This search looks for the pressure at which the change in volume per atom of Ta2C (CdI2 type) hits −1.72 % to within 0.20 %, using PBE as implemented in VASP. Only 5, 10, 15 and 20 GPa are available as settings for a run.

We start at 20 GPa and get −6.48 %. With the first run at an end of the range and its value too low, there is just one side left to search. Next in line is 15 GPa, giving −5.06 %. From the last two runs, a straight line predicts the target at roughly 3.2 GPa. The nearest setting on offer is 5 GPa. It yields −1.84 %. That is within the tolerance, so the search ends here.